Among 14 bismuth-doped crystals, the aim is to find one with a change in volume per atom of 5.01 %, within 0.30 %. The change in volume per atom is calculated with PET-OMat-S in UPET 0.3.1, one candidate at a time.

Previous calculations have determined the distance to the site's neighbours of all candidates. The table gives these results.

<table>
<tr><th>candidate</th><th>crystal structure</th><th>defect</th><th>mean distance to neighbours (Å)</th></tr>
<tr><td>Ag4TeSe5</td><td>I4/m</td><td>Bi-doped, cell of 30 atoms</td><td>3.02</td></tr>
<tr><td>GeSn2Te2Se</td><td>P3m1</td><td>Bi-doped, cell of 24 atoms</td><td>2.88</td></tr>
<tr><td>MgZn2Cd3Te6</td><td>P3m1</td><td>Bi-doped, cell of 36 atoms</td><td>2.82</td></tr>
<tr><td>Si3GeO8</td><td>Cmmm</td><td>Bi-doped, cell of 24 atoms</td><td>2.32</td></tr>
<tr><td>PbTe</td><td>rock salt</td><td>Bi-doped, cell of 32 atoms</td><td>3.22</td></tr>
<tr><td>CdHg2Te3</td><td>P3m1</td><td>Bi-doped, cell of 24 atoms</td><td>2.86</td></tr>
<tr><td>MgSnSb2</td><td>R3m</td><td>Bi-doped, cell of 28 atoms</td><td>3.05</td></tr>
<tr><td>Mg2TiGeO6</td><td>R3</td><td>Bi-doped, cell of 40 atoms</td><td>2.33</td></tr>
<tr><td>Ta2WMo2C5</td><td>P3m1</td><td>Bi-doped, cell of 40 atoms</td><td>2.43</td></tr>
<tr><td>Cu2GeS3</td><td>Imm2</td><td>Bi-doped, cell of 30 atoms</td><td>2.68</td></tr>
<tr><td>Si4SnC5</td><td>R3m</td><td>Bi-doped, cell of 40 atoms</td><td>2.19</td></tr>
<tr><td>HfTiO4</td><td>P2_12_12</td><td>Bi-doped, cell of 24 atoms</td><td>2.25</td></tr>
<tr><td>Mg4SiGe</td><td>P4/mmm</td><td>Bi-doped, cell of 24 atoms</td><td>2.92</td></tr>
<tr><td>Si2Ge3SnN8</td><td>Pm</td><td>Bi-doped, cell of 28 atoms</td><td>2.17</td></tr>
</table>

For bismuth-doped crystals, the change in volume per atom has mostly decreased as the distance to the site's neighbours increased in earlier results. The choice of the next candidate follows this pattern.

The first candidate is Bi-doped PbTe. Its change in volume per atom comes out as -0.21 %. Too low a value calls for a smaller distance to the site's neighbours. The candidate Bi-doped Mg4SiGe, with 2.92 Å, is calculated next and gives 3.33 %. The last two results define a straight line that meets the target at a distance to the site's neighbours near 2.78 Å. The candidate Bi-doped MgZn2Cd3Te6, with 2.82 Å, comes closest. The calculation gives 0.52 %. With Bi-doped MgZn2Cd3Te6, the value moved away from the target instead of toward it. The distance to the site's neighbours does not account for everything. The search is continued. Since the result is too low, a candidate with a smaller distance to the site's neighbours is chosen. Bi-doped Ta2WMo2C5 has a distance to the site's neighbours of 2.43 Å and gives 2.47 %. The target lies above this value. The next crystal should have a smaller distance to the site's neighbours, and Bi-doped HfTiO4, at 2.25 Å, is chosen. Its result is 5.12 %. This is the crystal that was looked for. No further candidate needs to be examined.